Screening crystals that contain ruthenium for a chosen elastic constant C12

Task: among 10 crystals that contain ruthenium, find one whose elastic constant C12 is 140.65 GPa, within 6.00 GPa. Candidates are computed one after another. We use WC in SIESTA. From earlier calculations we have the following volumes per atom.

```json
[
  {"candidate": "ScRu (CsCl type)", "volume per atom (Å³)": 16.0},
  {"candidate": "Al2NiRu (P4/mmm)", "volume per atom (Å³)": 12.6},
  {"candidate": "ZrRuTe (half-Heusler)", "volume per atom (Å³)": 20.8},
  {"candidate": "RuO2 (rutile)", "volume per atom (Å³)": 10.4},
  {"candidate": "Cu2Ru (antifluorite)", "volume per atom (Å³)": 15.1},
  {"candidate": "Ni3Ru (Cu3Au type)", "volume per atom (Å³)": 11.2},
  {"candidate": "HfRu (CsCl type)", "volume per atom (Å³)": 16.6},
  {"candidate": "HfRuTe (half-Heusler)", "volume per atom (Å³)": 20.5},
  {"candidate": "Pd3Ru (Cu3Au type)", "volume per atom (Å³)": 14.3},
  {"candidate": "Pt3Ru (Cu3Au type)", "volume per atom (Å³)": 14.7}
]
```

We limit the rule to crystals that contain ruthenium. For these, earlier results show that a larger volume per atom mostly means a lower elastic constant C12. The next candidate is chosen accordingly.

First candidate: HfRu, with an elastic constant C12 of 124.18 GPa.

This is too low. So a crystal with a smaller volume per atom comes next. That is Cu2Ru, with a volume per atom of 15.1 Å³. It gives 142.97 GPa.

This matches the target of 140.65 GPa. The crystal sought is found after two runs.